### Selection of a crystal from crystals of space group Pm by its band gap

Target: a band gap of 0.7 eV, within 0.1 eV. Candidates: 10 crystals of space group Pm. Each is calculated in turn with PBE in GPAW 26.7.0. Before these calculations, all structures were relaxed with rev-vdW-DF2. The table lists the known mean atomic mass of each candidate.

```json
[
  {"candidate": "Sn8Te2Se3S3", "mean atomic mass (u)": 96.1},
  {"candidate": "WSiAs2O8", "mean atomic mass (u)": 40.8},
  {"candidate": "WMoTe2Se2", "mean atomic mass (u)": 115.5},
  {"candidate": "Mo4Te7Se", "mean atomic mass (u)": 113.0},
  {"candidate": "Pb8TeSe5S2", "mean atomic mass (u)": 140.3},
  {"candidate": "WSiSb2O8", "mean atomic mass (u)": 48.6},
  {"candidate": "WSiP2O8", "mean atomic mass (u)": 33.5},
  {"candidate": "Mo4Te5Se3", "mean atomic mass (u)": 104.9},
  {"candidate": "ZrPbSeS2", "mean atomic mass (u)": 88.3},
  {"candidate": "WSiBi2O8", "mean atomic mass (u)": 63.2}
]
```

Earlier results cover crystals of space group Pm. Within this group, the band gap is mostly smaller when the mean atomic mass is higher. This trend guides the next choice.

Run 1: WSiP2O8. Result: 1.0 eV. Since the value is too high, WSiSb2O8 follows. Its mean atomic mass of 48.6 u is higher. The calculation gives 2.0 eV. Against expectation, WSiSb2O8 moved the result away from the target. The mean atomic mass does not explain everything. Since the value is too high, Mo4Te5Se3 follows. Its mean atomic mass of 104.9 u is higher. The calculation gives 0.7 eV. This is the crystal looked for. The search concludes.